# Screening crystals that contain tin by Young's modulus

Using MACE-MPA-0+D3(BJ) in MACE, we go through 14 crystals that contain tin one at a time, looking for a Young's modulus of 333.9 GPa within 8.0 GPa. For reference, these are the mean nearest-neighbour distances of the candidates from earlier calculations.

```
candidate    structure  mean nearest-neighbour distance (Å)
CaSn3SeS3       P4/mmm                                2.908
Zn4Sn4SbP7          P1                                2.422
MgSnS2            I4mm                                2.534
SiGe2SnO8          P-1                                1.849
Sn6Se11S            Cm                                2.698
Cs2Sn2I3Br3       Pmmm                                3.203
In2GeSnO7           Cm                                1.900
Sc2CdSnO6        P-3m1                                2.050
GeSnBi4Se8          Cm                                2.835
SnTeO4            Cmmm                                2.111
SiSn3O8           Immm                                1.908
In2CdSnO6        P-3m1                                2.131
CsRbSnBr6        F-43m                                2.902
Sr3HfSnO7         I4mm                                2.178
```

Among crystals that contain tin, a larger mean nearest-neighbour distance mostly goes with a lower Young's modulus, according to earlier results. That helps us pick the next candidate. The first candidate is SnTeO4, and its Young's modulus comes out as 155.3 GPa. The value is too low. Going to a smaller mean nearest-neighbour distance, the next candidate is SiGe2SnO8 at 1.849 Å, giving 334.2 GPa. This is the crystal we were looking for, found after two runs.